We look for the crystal among 10 crystals of space group I-4m2 whose maximum zone-centre phonon frequency without LO shift is 385 cm⁻¹, within 20 cm⁻¹, and calculate the maximum zone-centre phonon frequency without LO shift of one candidate at a time with LDA in VASP 6.6.1. The table below collects the volume per atom of every candidate, taken from earlier calculations.

| candidate | volume per atom (Å³) |
|---|---|
| Hf2SiSnO8 | 11.584 |
| In5SbAs2P2 | 27.538 |
| SnSiO4 | 11.009 |
| GeBiSbS4 | 22.872 |
| In3AsP2 | 25.674 |
| Al5SbAs2P2 | 22.644 |
| ScTaO4 | 12.828 |
| Ga5SbAs2P2 | 22.112 |
| Al2InP3 | 21.589 |
| HfWO4 | 12.015 |

For crystals of space group I-4m2, earlier results link a larger volume per atom to a lower maximum zone-centre phonon frequency without LO shift in most cases, and the search relies on this link.

For the first candidate, HfWO4, the calculation gives 637 cm⁻¹.

The value lies above the target, and Al2InP3, with a larger volume per atom of 21.589 Å³, comes next. The calculation yields 433 cm⁻¹.

From the last two results, a linear estimate places the target at a volume per atom of about 23.842 Å³. We choose GeBiSbS4, whose volume per atom of 22.872 Å³ is nearest, and obtain 234 cm⁻¹.

A straight line through the last two results puts the target at a volume per atom of about 21.898 Å³. Of the candidates left, Ga5SbAs2P2 comes nearest with 22.112 Å³, and it gives 357 cm⁻¹.

After four runs, the search ends without a match. The results so far and the guiding rule place the wanted crystal at a volume per atom between 21.589 Å³ and 22.112 Å³, yet none of the untried candidates falls in that range. The closest result belongs to Ga5SbAs2P2, at 357 cm⁻¹.